# Screening crystals of space group C2/m by maximum zone-centre phonon frequency without LO shift

The aim is to identify, among 11 crystals of space group C2/m, a crystal with a maximum zone-centre phonon frequency without LO shift of 248 cm⁻¹ within 20 cm⁻¹, calculating the maximum zone-centre phonon frequency without LO shift of one candidate after another with MACE-MPA-0 in MACE 0.3.16. For each candidate, the table gives the mean atomic mass, which is known in advance.

| candidate | mean atomic mass (u) |
|---|---|
| Co4CuRu | 67 |
| Zr3CN2 | 52 |
| ZrHfSn2O8 | 53 |
| MnFeNi2 | 57 |
| LaTaPb2O6 | 83 |
| InCu7O4 | 52 |
| YAl4N5 | 27 |
| Cu5Pt | 85 |
| VInCd2O6 | 49 |
| Sr2LaTaN4 | 69 |
| ZrHf2VO8 | 52 |

Earlier results for crystals of space group C2/m show that those with a higher mean atomic mass mostly have a lower maximum zone-centre phonon frequency without LO shift, and this guides the choice of candidates.

First to be calculated is YAl4N5, which comes out at 723 cm⁻¹. Since the result lies above the target, the next candidate should have a higher mean atomic mass. The crystal Co4CuRu, with 67 u, gives 235 cm⁻¹. The value is close enough to the target of 248 cm⁻¹, so the search ends with this crystal.